For BaNaHfBiO6 (F-43m), we look for the strain along [110] under uniaxial stress that gives a mean nearest-neighbour distance of 2.2029 Å within 0.0010 Å, using r2SCAN calculations in VASP. Runs are possible only at -2.25, -1.5, -0.75 and 0 %, and the search therefore stays within this set.

We begin with a run at 0 %. It gives 2.2334 Å. So far the value is too high. We know that stretching a crystal usually moves its atoms apart. The next run therefore uses -0.75 % and returns 2.2241 Å.

From a linear estimate through the last two points, the target lies at about -2.46 %. At the nearest setting, -2.25 %, we find 2.2036 Å. The value falls within the tolerance. We stop the search.